I looked for a formation energy of -0.4076 eV/atom, within 0.0800 eV/atom, among 13 crystals of three elements. Each candidate was calculated in turn, using r2SCAN in the unnamed code.

Earlier calculations give the mean nearest-neighbour distance for each candidate:

| candidate | structure | mean nearest-neighbour distance (Å) |
|---|---|---|
| Hf5NbC3 | P31m | 2.24 |
| HfNb2C | P6_3/mmc | 2.43 |
| ZnGeN2 | R3m | 1.87 |
| Mg2ZnPb2 | P2/c | 2.83 |
| Li2SiPb | P6_3/mmc | 2.82 |
| Al5InP6 | Cm | 2.38 |
| SiSn3O8 | P2 | 1.90 |
| ZrVC | R3m | 2.13 |
| HfNbO4 | P2_1/c | 2.05 |
| Zn3Ag3Si2 | Pmm2 | 2.72 |
| Ga2BP3 | Imm2 | 2.11 |
| Nb2GaC | R3m | 2.34 |
| FeCo3Ni3 | R3m | 2.46 |

The choice follows a trend seen for crystals of three elements: where the mean nearest-neighbour distance is larger, the formation energy is mostly higher too. I started with Al5InP6, which gave -0.6740 eV/atom. The value was too low, so the next candidate needed a larger mean nearest-neighbour distance. FeCo3Ni3 has 2.46 Å. Its result was 0.0052 eV/atom. The last two results, on a straight line, call for a mean nearest-neighbour distance near 2.41 Å. Among the remaining crystals, HfNb2C is closest with 2.43 Å. Its result was -0.3775 eV/atom. This one fits, so I stopped here.